The question is at which strain along [010] under uniaxial stress the transverse strain of Si13Ge (Cm) reaches 0.374 %, within 0.040 %. Calculations with PET-OMAD-S in UPET answer it. Runs are available only at -1.6, -0.8, +0.8 and +1.6 %.

The search starts at +1.6 %. The result is -0.407 %. The last result was too low. The next setting was chosen on the side indicated by a known effect. That effect is that a crystal that is stretched in one direction usually shrinks across it. With +0.8 %, the value is -0.193 %. A linear estimate from the last two runs puts the target near -1.32 %. The closest setting is -1.6 %, which gives 0.399 %. This value lies close enough to the target of 0.374 %. The search is complete.